Among 9 crystals that contain mercury, which one reaches an elastic constant C12 of 29 GPa within 1 GPa? The elastic constant C12 is calculated for a single candidate at a time, using PBE in VASP 6.6.1. Before starting, we gather the volumes per atom of the candidates from earlier calculations, as shown in the table below.

| candidate | structure | volume per atom (Å³) |
|---|---|---|
| HgCdSe2 | R3m | 30.33 |
| Mg2ZnHgTe4 | R3m | 33.79 |
| CuHg2Sn | Heusler | 22.35 |
| MgHgSe2 | P-4m2 | 28.76 |
| MgHgTe2 | P3m1 | 35.68 |
| NaHgSb | P6_3/mmc | 30.43 |
| HgF2 | fluorite | 15.04 |
| CdHg4Te5 | I-4m2 | 36.77 |
| Mg2HgTe2S | P3m1 | 31.15 |

Among crystals that contain mercury, a larger volume per atom has mostly gone together with a lower elastic constant C12 in earlier results. This helps us decide which candidate to try.

Our first choice is HgCdSe2. Its elastic constant C12 is 34 GPa.

Too high, so we move to a larger volume per atom and try Mg2ZnHgTe4 (33.79 Å³). Its result is 26 GPa.

A linear estimate from the last two results places the target near a volume per atom of 32.49 Å³. The closest remaining candidate is Mg2HgTe2S, at 31.15 Å³, which gives 29 GPa.

This is the crystal we were looking for, and the search ends here.